The aim is to find the strain along [001] under uniaxial stress that brings the band gap of CsPH2O4 (P2_1/m) to 7.17 eV within 0.01 eV, using HSE06 calculations performed in the unnamed plane-wave code. Structural relaxation preceded the calculations and was carried out with r2SCAN. The available runs are restricted to the settings -4.5, -3, -1.5 and 0 %.

Starting at 0 %, the calculation returns 7.08 eV. Because the initial run was made at the extreme setting and its value was too low, the search could continue in one direction only. At -1.5 % the value is 7.11 eV. A linear estimate from the last two runs places the target near -4.5 %. The closest setting available, -4.5 %, yields 7.17 eV. The result agrees with the target of 7.17 eV within the tolerance, so no further run is needed.